I want to find which of 16 crystals of space group P-4m2 has a maximum zone-centre phonon frequency without LO shift of 204.54 cm⁻¹, within 20.00 cm⁻¹. I calculate the maximum zone-centre phonon frequency without LO shift for one candidate at a time with PBEsol in VASP.

The bulk modulus for every candidate is known from previous runs. Here they are:

| candidate | bulk modulus (GPa) |
|---|---|
| Hg2TeS | 49.33 |
| Hg2TeSe | 46.10 |
| ScAl2Ga3N6 | 182.97 |
| Al2SbAs | 61.72 |
| ZnCd2HgTe4 | 43.75 |
| ZrTiPd2Sn2 | 132.25 |
| Ga4AsP3 | 81.42 |
| GaAl3N4 | 198.55 |
| ScAlAs2 | 63.77 |
| GaAl3As4 | 71.60 |
| Ga3CuP2S2 | 84.85 |
| LiIn3P2Te2 | 40.99 |
| Cd2SeS | 56.89 |
| GaInSb2 | 46.64 |
| Ga3InP4 | 79.62 |
| SiGe2Sn | 63.67 |

For crystals of space group P-4m2, earlier results suggest that when the bulk modulus is higher, the maximum zone-centre phonon frequency without LO shift is mostly higher as well. That guides my next pick.

Starting with GaAl3N4, I get a maximum zone-centre phonon frequency without LO shift of 811.14 cm⁻¹.

The result is above the target, so I picked ZnCd2HgTe4, with a lower bulk modulus of 43.75 GPa. Result: 175.28 cm⁻¹.

The last two results point, along a straight line, to a bulk modulus near 50.87 GPa. I ran Hg2TeS, whose bulk modulus is 49.33 GPa, and got 212.58 cm⁻¹.

That matches 204.54 cm⁻¹ within tolerance, so I have my crystal.